A maximum zone-centre phonon frequency without LO shift of 274 cm⁻¹, to within 20 cm⁻¹, is wanted from among 12 crystals of space group P4/mmm that contain germanium. The maximum zone-centre phonon frequency without LO shift is worked out in UPET 0.3.1 with PET-OMat-S, one crystal at a time.

Earlier calculations give the bulk modulus of each candidate, as listed below.

\begin{tabular}{lr}
\hline
candidate & bulk modulus (GPa) \\
\hline
HfZn2Ge & 93.53 \\
Cs2GePbI6 & 16.86 \\
Co6SiGe & 167.40 \\
Fe6RuGe & 126.87 \\
Co6GeSnC2 & 207.64 \\
Cs2GePbCl6 & 23.29 \\
GePbTeSe & 45.91 \\
Cd7Ge & 42.55 \\
NbMoGe4 & 138.83 \\
Fe6GeSnC2 & 200.95 \\
HfTiGe2 & 111.87 \\
CuGeTe2 & 54.72 \\
\hline
\end{tabular}

For crystals of space group P4/mmm that contain germanium, earlier results link a higher bulk modulus with a higher maximum zone-centre phonon frequency without LO shift in most cases. That trend steers the choice of candidate.

CuGeTe2 is calculated first and gives 100 cm⁻¹.

Since the value is too low, HfTiGe2 is chosen for its higher bulk modulus of 111.87 GPa. Its result is 249 cm⁻¹.

Joining the last two points with a straight line gives a bulk modulus near 121.46 GPa. Fe6RuGe, with 126.87 GPa, is nearest among the rest and gives 285 cm⁻¹.

The crystal matches the target of 274 cm⁻¹, so no further crystals need checking.